## Finding the biaxial strain in the (100) plane that gives WMoSe3S (Cm) a chosen mean nearest-neighbour distance

We want the biaxial strain in the (100) plane that brings the mean nearest-neighbour distance of WMoSe3S (Cm) to 2.4720 Å, to within 0.0007 Å. Calculations with PBE+D3(BJ) in the unnamed plane-wave code are used to find it. Runs are limited to -2.4, -1.6, -0.8 and 0 %, and no other setting can be chosen.

The search begins with a run at 0 %, which gives 2.4862 Å. The current value is too high. Since stretching a crystal usually moves its atoms apart, the next setting has to lie on the side that corrects this, which is −1.6 %. It gives 2.4769 Å. Drawing a straight line through the last two results, we expect the target near −2.44 %. We run the closest available setting, −2.4 %, and get 2.4725 Å. The result is within the tolerance, which ends the search.